Which strain along [0001] under uniaxial stress gives Zn4CdSe4S (R3m) a mean nearest-neighbour distance of 2.449 Å? A deviation of up to 0.001 Å is accepted. The mean nearest-neighbour distance is calculated with Stillinger-Weber in LAMMPS. Calculations can be done for -1.5, -0.75, 0, +0.75 and +1.5 % and for no other setting.

The first setting tried is 0 %. It yields 2.442 Å.

Current value: too low. Because stretching a crystal usually moves its atoms apart, we move to +1.5 %. Result: 2.449 Å. The target is 2.449 Å, and this result lies within the tolerance. We stop here.